## Which of the crystals of space group Pm that contain oxygen has the density we want

The question is which of 11 crystals of space group Pm that contain oxygen has a density of 3.3 g/cm³, within 0.2 g/cm³. I calculated the density for one candidate at a time, with PBE in VASP 6.6.1.

This table lists the known mean atomic mass of every candidate.

| candidate | mean atomic mass (u) |
|---|---|
| IrSiO | 78.8 |
| MgSnO2 | 43.8 |
| MgSiH2O4 | 14.8 |
| Rb3NaO2 | 51.9 |
| SnO2 | 50.2 |
| MgZn2O3 | 33.8 |
| SnPb2O3 | 96.9 |
| Zn3SnO | 66.2 |
| PbO | 111.6 |
| Cd3SO2 | 66.9 |
| SnPbO2 | 89.5 |

Earlier results for crystals of space group Pm that contain oxygen show that those with a higher mean atomic mass mostly have a higher density. I used that to choose among the candidates. The first candidate is Zn3SnO. Its density comes out as 6.3 g/cm³. The value is too high. Next came MgZn2O3, with a lower mean atomic mass of 33.8 u. That gives 5.1 g/cm³. The result is above the target. I moved to a crystal with a lower mean atomic mass, MgSiH2O4 with 14.8 u. It comes out at 3.3 g/cm³. That settles it, after three runs in total.